# Matching a set effective electron mass within a group of crystals that contain silicon

Which of 15 crystals that contain silicon has an effective electron mass of 0.500 mₑ, within 0.030 mₑ? The effective electron mass is calculated with PBE in GPAW 26.7.0, one candidate at a time. Known band gaps of the candidates, from earlier calculations:

| candidate | structure | band gap (eV) |
|---|---|---|
| ZrSiO4 | P2 | 4.9 |
| HfSi2GeO8 | Cm | 3.0 |
| HfIn2SiO7 | Cm | 2.7 |
| TiSiO4 | I4_1md | 1.6 |
| Si7Ge3 | R3m | 0.4 |
| SiO2 | I-4 | 5.7 |
| HfSiSn2O8 | Immm | 1.9 |
| Al4SiGeS10 | Pmn2_1 | 1.9 |
| SiSn3O8 | R-3 | 1.0 |
| ZrSi2SnO8 | P1 | 3.3 |
| MgSiO3 | Ibam | 4.4 |
| Si3Pb2C5 | Cm | 0.9 |
| Hf2SiN4 | I-42d | 1.6 |
| Si5C3 | C2/c | 0.4 |
| HfSiGeSn3N8 | Pm | 1.0 |

For crystals that contain silicon, earlier results link a larger band gap mostly to a larger effective electron mass. The next candidate is picked accordingly. The first candidate is HfSiSn2O8, with an effective electron mass of 0.288 mₑ. The result is too low. HfIn2SiO7, with the larger band gap of 2.7 eV, follows and gives 0.419 mₑ. The last two results, joined by a straight line, point to a band gap near 3.2 eV. ZrSi2SnO8, at 3.3 eV, comes nearest and gives 1.042 mₑ. A linear estimate places the target near a band gap of 2.8 eV. Of the remaining candidates, HfSi2GeO8 (3.0 eV) is closest and yields 0.524 mₑ. The result meets 0.500 mₑ within the tolerance, and this crystal is the one looked for.